## Finding the biaxial strain in the (001) plane that gives Co2NiCu (Pmm2) the wanted mean nearest-neighbour distance

This entry tracks the search for the biaxial strain in the (001) plane that brings the mean nearest-neighbour distance of Co2NiCu (Pmm2) to 2.407 Å, within 0.004 Å, using MACE-MPA-0 calculations in MACE. Runs exist for -3.6, -2.4, -1.2 and 0 % and for no other settings.

At -2.4 %, the first result is 2.435 Å. So far the result is too high. We know that stretching a crystal usually moves its atoms apart, so the search moves to -3.6 %. That run gives 2.405 Å.

This lands within the tolerance around the target of 2.407 Å, so no further runs are needed. An interpolation between the runs puts the exact value of 2.407 Å at about -3.52 %.